**Selecting from crystals of space group P6_3/mcm by their mean nearest-neighbour distances**

The target is a mean nearest-neighbour distance of 2.290 Å, with a tolerance of 0.060 Å, and the candidates are 12 crystals of space group P6_3/mcm. Their mean nearest-neighbour distance is calculated one by one with PBEsol in VASP.

The mean atomic mass of every candidate is already known and is listed in the following table.

| candidate | mean atomic mass (u) |
|---|---|
| Hf3V2Al3 | 89.8 |
| Li2CO3 | 12.3 |
| Rb2CO3 | 38.5 |
| La5Sb3 | 132.5 |
| Cs2CO3 | 54.3 |
| La5Ge3 | 114.1 |
| Ti3V2Si3 | 41.2 |
| Y5Ga3 | 81.7 |
| Na2CO3 | 17.7 |
| K2CO3 | 23.0 |
| Ti5Si3C | 37.3 |
| Zr3Ti2Ge3 | 73.4 |

Earlier results suggest a useful rule for crystals of space group P6_3/mcm: where the mean atomic mass is higher, the mean nearest-neighbour distance is mostly larger as well. The search followed this rule in choosing candidates.

The first calculation is made for K2CO3 and gives 1.781 Å.

Since the result lies below the target, the next candidate should have a higher mean atomic mass. This is Cs2CO3, with 54.3 u, and its calculation gives 1.901 Å.

The value falls short of the target, and the search therefore moves to a higher mean atomic mass. For Y5Ga3, with a mean atomic mass of 81.7 u, the result is 2.994 Å.

A linear estimate from the two most recent results places the target near a mean atomic mass of 64.1 u. Among the crystals left, Zr3Ti2Ge3, with 73.4 u, is closest and yields 2.708 Å.

At this point the search comes to an end without a match. Taken together, the results so far and the rule that guided the search place the wanted crystal at a mean atomic mass between 54.3 u and 73.4 u, yet none of the candidates not yet tried falls in that interval. The closest result was that of Cs2CO3, at 1.901 Å.